### Target mean nearest-neighbour distance of Zn3CuSn2 (Pmm2): scan over biaxial strain in the (100) plane

The question was at which biaxial strain in the (100) plane the mean nearest-neighbour distance of Zn3CuSn2 (Pmm2) would come to 2.5819 Å, with a tolerance of 0.0010 Å. Calculations with LDA in SIESTA 5.4.2 were used to answer it. Calculations were possible only at 0, +0.5, +1 and +1.5 %, so the search was restricted to these settings.

The search began with a run at +0.5 % and a result of 2.5677 Å. So far the value had been too low. It is established that stretching a crystal usually moves its atoms apart, so +1 % was chosen for the next run, and it gave 2.5759 Å. From the last two runs, a linear estimate placed the target near +1.37 %. We used the closest available setting, +1.5 %, and obtained 2.5818 Å. That result was close enough to 2.5819 Å, so the search stopped after three runs.